**Adjustment of pressure to reach a target mean nearest-neighbour distance in Al2AsP (R3m)**

To establish the pressure that gives Al2AsP (R3m) a mean nearest-neighbour distance of 2.399 Å, within 0.001 Å, a series of PBE calculations is run in VASP 6.6.1. Calculations are available only at 0, 0.5, 1, 1.5 and 2 GPa.

The search begins at 0 GPa, where the result is 2.410 Å. Because pressure usually brings the atoms closer together, a value that is too high points to 1 GPa as the next setting. This run gives 2.399 Å. The value is thus close enough to the target of 2.399 Å, and the search concludes.